# Matching a wanted density within crystals of space group P2/m

We search 13 crystals of space group P2/m for a density of 8.564 g/cm³, within 0.300 g/cm³, calculating one candidate after another with PET-OMat-S in UPET.

Listed below is the known mean atomic mass for each of the candidates.

| candidate | mean atomic mass (u) |
|---|---|
| YScAl2N4 | 30.5 |
| Ti2NbCo4Ag | 66.5 |
| RuW3 | 163.1 |
| CrMoTe2C2 | 71.2 |
| ZrHf2C2N | 81.0 |
| Lu2Fe3Ru3Si4 | 77.8 |
| Y4Sc3AlN8 | 39.3 |
| Li4ScNbN4 | 22.2 |
| RbMg4ScAs4 | 52.7 |
| TaNb7C8 | 58.0 |
| ZrHfNb2O8 | 48.6 |
| YSc7N8 | 32.2 |
| HfV3O8 | 38.3 |

We can use what is known for crystals of space group P2/m. In earlier results, those with a higher mean atomic mass mostly had a higher density, so that is how we pick.

1. The first calculation, for RbMg4ScAs4, gives a density of 3.610 g/cm³.
2. The result falls short, so we pick ZrHf2C2N, whose mean atomic mass is higher at 81.0 u. We get 10.829 g/cm³.
3. The linear estimate from the last two results is a mean atomic mass of about 72.1 u. Of those left, CrMoTe2C2 is nearest at 71.2 u: 7.084 g/cm³.
4. Drawing a line through the last two points, the target sits near a mean atomic mass of 75.1 u. Lu2Fe3Ru3Si4 comes closest with 77.8 u and gives 8.718 g/cm³.

That matches the target 8.564 g/cm³ within the tolerance, so this is the crystal we wanted.